Task for Ga3In4Sb4As3 (Cm): tune the pressure until the density hits 5.991 g/cm³, within 0.030 g/cm³. All runs use PBEsol in VASP. The only settings we can calculate are 0, 1.5, 3 and 4.5 GPa.

At 0 GPa the calculation returns 5.611 g/cm³. The current value is too low. Because pressure raises the density, the search continues with 1.5 GPa and gets 5.766 g/cm³. A straight line through the last two runs reaches the target at about 3.7 GPa. The nearest available setting is 3 GPa, and it gives 5.910 g/cm³. From the last two runs a straight line gives roughly 3.8 GPa. We take 4.5 GPa as the nearest setting. Result: 6.048 g/cm³. The target of 5.991 g/cm³ lies between the results for 3 GPa and 4.5 GPa, which are neighbouring settings, but neither result falls within the tolerance. The closest is 4.5 GPa, with 6.048 g/cm³. A straight line between the two results reaches the target at about 3.9 GPa. The search ends without a match.